For Cd4SiSnO8 (P2/m), the pressure is adjusted until the volume per atom comes to 11.585 Å³, within 0.020 Å³. The volume per atom is calculated with r2SCAN in VASP 6.6.1. Runs are available only at 0, 1.5, 3, 4.5 and 6 GPa.

The first run, at 6 GPa, gives 11.505 Å³. The last result was too low. The next setting was chosen on the side indicated by a known effect. That effect is that pressure lowers the volume per atom. With 4.5 GPa, the value is 11.598 Å³. No further runs are needed. The tolerance is met. Interpolation between the runs puts an exact 11.585 Å³ at about 4.71 GPa.